### On the pressure required for a given volume per atom in Ni3Pd (Fm-3m)

Using MACE and MACE-MPA-0, a series of runs was performed on Ni3Pd (Fm-3m) to locate the pressure at which its volume per atom equals 11.94 Å³ within 0.02 Å³. The setting may take the values 0, 2, 4 and 8 GPa and no others.

The first run, at 8 GPa, gives 11.72 Å³. The result up to this point is too low. Given that pressure lowers the volume per atom, the setting 2 GPa is taken next, and it gives 12.07 Å³. The last two runs, joined by a straight line, point to approximately 4.2 GPa. At 4 GPa, the closest available setting, the value is 11.94 Å³. This value meets the target within the tolerance, and the search is therefore complete.